Using VASP 6.6.1 with PBEsol, I searched for the strain along [001] under uniaxial stress at which the density of LaMnGe (P4/nmm) comes to 7.248 g/cm³, within 0.005 g/cm³. Calculations were possible at -2, -1, 0, +1 and +2 %, and at no other settings.

Starting at +2 % gives 7.169 g/cm³. The value so far is too low. Since stretching a crystal usually lowers its density, the next run goes to +1 %, which gives 7.201 g/cm³. The last two runs, joined by a straight line, hit the target at roughly -0.5 %. 0 % is the nearest setting I can use, and it gives 7.227 g/cm³. A straight line through the last two runs reaches the target at about -0.8 %. The nearest available setting is -1 %, which gives 7.247 g/cm³. That meets the target of 7.248 g/cm³ within the tolerance. The search is finished.